The task is to locate the biaxial strain in the (001) plane at which Sc3PbC (Pm-3m) reaches a mean nearest-neighbour distance of 2.4556 Å, with a tolerance of 0.0020 Å. Calculations were done with PBE in Quantum ESPRESSO 7.5. Only the following settings can be checked: -1.5, -0.75, 0, +0.75 and +1.5 %.

A first calculation at +0.75 % returns 2.4747 Å. Current result: too high. It is known that stretching a crystal usually moves its atoms apart. That points to 0 %, which gives 2.4691 Å. The next setting comes from a straight line through the last two runs, which hits the target at roughly −1.81 %. Nearest available is −1.5 %, with 2.4416 Å. On a linear estimate the target lies at about −0.74 %. Running at the nearest available setting, −0.75 %, yields 2.4553 Å. Result within tolerance: −0.75 %, giving 2.4553 Å. Runs made: four runs.

Below is the complete list of runs, kept in the order they were performed.

| strain (%) | mean nearest-neighbour distance (Å) |
|---|---|
| 0.75 | 2.4747 |
| 0 | 2.4691 |
| −1.5 | 2.4416 |
| −0.75 | 2.4553 |